Target: an electron affinity of 4.416 eV, within 0.040 eV, among 13 films that contain arsenic. Method: PBEsol in GPAW, one candidate per run. Structural relaxation was not part of these runs. It had been done before, with PBE. Before the search starts, the band gap of the candidates is already available from earlier calculations. The values are collected here.

```
candidate           crystal structure                     film  band gap (eV)
Al10Ga5Sb6As9(100)                  –  10 Å, Sb at the surface            0.3
GaIn2SbAs2(010)                  Imm2                   19.6 Å            0.2
GaAuAsP(11-20)                    R3m                    5.8 Å            0.3
Ga3AsP2(11-20)                   P3m1                    7.9 Å            1.1
GaAs(10-10)                  wurtzite                   14.0 Å            0.7
Al6Sb2AsP3(100)                    C2                   18.4 Å            0.7
AlGa2As2P(010)                   Imm2                    4.0 Å            1.8
Cd2AsBr(11-20)                   P3m1                    4.5 Å            1.9
Ga3Sb2As(11-20)                  P3m1                    8.6 Å            0.7
Al4GaAs2P3(100)                  Imm2                    7.9 Å            1.3
Al5Sb2As3(110)                      –  10 Å, Sb at the surface            0.2
GaIn2As3(100)                    Imm2                    4.3 Å            1.5
Ga2AsP(11-20)                       –   8 Å, As at the surface            1.6
```

The choice of candidates is guided by a trend seen in earlier results for films that contain arsenic: where the band gap is larger, the electron affinity is mostly smaller. AlGa2As2P(010) is calculated first, and its electron affinity is 3.612 eV. The value is too low, so the search turns to a smaller band gap: GaAs(10-10), at 0.7 eV, gives 4.224 eV. Because the last result falls short of the target, Al10Ga5Sb6As9(100) is taken next for its smaller band gap of 0.3 eV. Its result is 4.388 eV. This crystal is the one that was looked for, so the search ends here.